I wanted the thickness of a film with (10-10) faces at which Ti2O (CdI2 type) has a density of states near the Fermi level of 1.68 states/eV per atom, to within 0.03 states/eV per atom. To find it, I ran PBE in Quantum ESPRESSO 7.5. I have 5.2, 7.7, 10.3 and 12.9 Å to choose from when setting up runs, and nothing in between.

At 10.3 Å the result is 1.23 states/eV per atom. Too low so far. With only one point the direction is unclear, so the second run is at 12.9 Å, giving 1.03 states/eV per atom. I reversed direction and ran 7.7 Å, which gives 1.44 states/eV per atom. Right direction, not far enough yet. Next is 5.2 Å, giving 1.69 states/eV per atom. The target of 1.68 states/eV per atom is met within the tolerance, and the search stops.